Problem: which of 13 crystals of space group Imma has a shear modulus of 63.5 GPa, to within 3.0 GPa? We calculate the shear modulus with SevenNet-0 in SevenNet 0.13.0, one candidate at a time. The table below lists the mean nearest-neighbour distance for each candidate, taken from earlier calculations.

| candidate | mean nearest-neighbour distance (Å) |
|---|---|
| AlInO3 | 1.962 |
| HfMnCo | 2.544 |
| YAlO3 | 1.978 |
| ZnCdSnO4 | 2.088 |
| LiCuPt | 2.612 |
| WMoSi4 | 2.606 |
| TiSnSe4 | 2.605 |
| ScAlO3 | 1.934 |
| BaPbO3 | 2.310 |
| LaLuO3 | 2.229 |
| ZnCdSiO4 | 1.908 |
| TiSnS4 | 2.473 |
| ZnCdGeO4 | 1.996 |

Earlier results for crystals of space group Imma show that those with a larger mean nearest-neighbour distance mostly have a lower shear modulus. We use this to decide which candidate to try next.

1. For AlInO3, the first crystal we calculate, the shear modulus is 87.5 GPa.
2. That is too high, so the next candidate has a larger mean nearest-neighbour distance: LaLuO3, with 2.229 Å. It gives 62.3 GPa.

The search ends here, since this is the crystal we wanted.